### Which of the crystals that contain tantalum comes closest to the target elastic constant C11

We have been working through 9 crystals that contain tantalum to find one with an elastic constant C11 of 159 GPa, within 4 GPa, by calculating the elastic constant C11 of each candidate in turn with PBE+D3(BJ) in the unnamed plane-wave code. Previous calculations provide the mean nearest-neighbour distance for all candidates, which are summarised in the table that follows.

```
candidate          mean nearest-neighbour distance (Å)
Ta3NbSeS7 (P3m1)                                 2.477
Ta2W2O11 (R-3m)                                  1.823
TaBiSe2S2 (P3m1)                                 2.661
TaSe2 (P6_3/mmc)                                 2.594
TaWSe3S (P3m1)                                   2.520
TaSe2 (CdI2 type)                                2.594
TaTeS (P-6m2)                                    2.640
TaWSeS3 (P3m1)                                   2.457
TaWS4 (P-3m1)                                    2.436
```

Earlier results for crystals that contain tantalum show that those with a larger mean nearest-neighbour distance mostly have a lower elastic constant C11, and this was used to guide the choice of candidates. We began with TaWSeS3 and obtained an elastic constant C11 of 212 GPa. This is too high, so we turned next to a crystal with a larger mean nearest-neighbour distance, namely TaTeS, whose mean nearest-neighbour distance is 2.640 Å. It gave 48 GPa. A straight line through the last two results puts the target at a mean nearest-neighbour distance of about 2.516 Å. Of the remaining candidates, TaWSe3S comes nearest with 2.520 Å, and it gave 188 GPa. That was higher than wanted, so the search continued with TaSe2 (P6_3/mmc), which has a larger mean nearest-neighbour distance at 2.594 Å. Its result was 161 GPa. This is the crystal that was sought, so the search ended here after four runs.